Finding the biaxial strain in the (001) plane at which Al2AsPO8 (I-4) reaches a wanted minimum direct gap

We look for the biaxial strain in the (001) plane at which Al2AsPO8 (I-4) has a minimum direct gap of 4.598 eV (to within 0.004 eV), using PBEsol in VASP. Runs can be performed at -1.2, 0, +1.2 and +2.4 %, but not at any intermediate setting.

At 0 %, the first result is 4.662 eV. The value is above the target. A second run at +2.4 % is needed to find the direction, and gives 4.597 eV. This is within the tolerance, so the search ends here after two runs. By interpolation, the setting for exactly 4.598 eV is close to +2.36 %.